# The net spin moment per atom of CrSb (NiAs type) as a function of pressure

At which pressure does the net spin moment per atom of CrSb (NiAs type) come to 1.288 μB, within 0.005 μB? We answer this with PBE calculations in CP2K 2026.2. The crystal structures stem from an earlier LDA relaxation. Runs are available at 0, 2.5, 5, 7.5 and 10 GPa and at no other setting.

At 0 GPa, the first calculation yields 1.343 μB. With the first run at an end setting already too high, the search continues in the one direction left open. It tries 5 GPa and obtains 1.286 μB. With this the search reaches 1.288 μB within the tolerance and stops.